At what biaxial strain in the (001) plane does the mean nearest-neighbour distance of Cd2SeSO8 (Pm) come to 1.697 Å within 0.001 Å? I determined this with PBE calculations in VASP. The available runs cover -1, 0, +1 and +2 % and nothing in between.

The first run, at 0 %, gives 1.700 Å. At this point the value was too high, and it is known that stretching a crystal usually moves its atoms apart. Following that, I tried −1 %, which gave 1.697 Å. That is within the tolerance, so I ended the search here after two runs.